The question was at which thickness of a film with (11-20) faces the mean nearest-neighbour distance of MgCd3Te2Se2 (P3m1) would reach 2.6895 Å, within 0.0020 Å. Calculations with SevenNet-0 in SevenNet 0.13.0 were used to answer it. Only the settings 4.5, 6.8, 9 and 11.3 Å were open to calculation.

Starting at 6.8 Å, the calculation gave 2.6720 Å. The value was too low. Since one run alone did not indicate the direction, a second one followed at 4.5 Å, giving 2.6453 Å. The last step had gone the wrong way, so the next run was made on the other side, at 9 Å. It gave 2.6787 Å. The value had moved the right way but not far enough. The next run was made further along, at 11.3 Å, and gave 2.6890 Å. Since the value was within the tolerance, the search concluded, having required four runs in all.